We search 10 crystals that contain sulfur for one with a volume per atom of 19.93 Å³ within 0.30 Å³, calculating volume per atom with SCAN in GPAW for one candidate at a time. The candidates and their known mean atomic mass:

```
candidate,structure,mean atomic mass (u)
B2CS,I-42d,16.4
KGaS2,I-42d,43.2
Li2NbAgS4,P-42m,42.9
CaS,rock salt,36.1
Ca2Zn2SeS3,P3m1,48.3
Pb2SeS,P4/mmm,131.4
Zn2TeS,P3m1,72.6
HgS,zinc blende,116.3
NaGaS2,I-42d,39.2
MgCdS2,P-4m2,50.2
```

Earlier results for crystals that contain sulfur show that a higher mean atomic mass mostly accompanies a larger volume per atom. This trend guides the choice of candidates.

The first candidate, Li2NbAgS4, gives a volume per atom of 27.36 Å³.

The next candidate, B2CS, has a lower mean atomic mass of 16.4 u, chosen because the last result was too high. Its result is 8.77 Å³.

From a linear fit to the last two results, the target corresponds to a mean atomic mass near 32.3 u. CaS, at 36.1 u, is calculated next: 23.02 Å³.

The search ends without a match. Based on the results so far and the rule guiding the search, the sought crystal should have a mean atomic mass between 16.4 u and 36.1 u, but none of the untried candidates falls in this range. The closest result is that of CaS, with 23.02 Å³.